Among 10 crystals of space group P-1, I looked for a band gap of 1.744 eV to within 0.200 eV, calculating one candidate at a time with LDA in GPAW.

Earlier calculations already give the formation energy of each candidate, and I have collected them in the table below.

| candidate | formation energy (eV/atom) |
|---|---|
| HfGe2SnO8 | −2.432 |
| Al5Cu2 | −0.097 |
| Sc2TaNbO8 | −3.538 |
| BeGaAgS3 | −0.652 |
| CsZnBAs2O8 | −1.887 |
| Si5Pb | 0.202 |
| HfGeSn2O8 | −2.441 |
| HfSiGeSnO8 | −2.629 |
| CsZnBP2O8 | −2.513 |
| Pb2SeS | −0.563 |

In earlier results for crystals of space group P-1, a higher formation energy is mostly paired with a smaller band gap. I used that pattern to decide which candidate to try.

I started with HfGe2SnO8, which gives 2.162 eV. The value is too high, so the next candidate has a higher formation energy: BeGaAgS3, at −0.652 eV/atom, giving 1.839 eV. So this is the crystal the search was meant to find.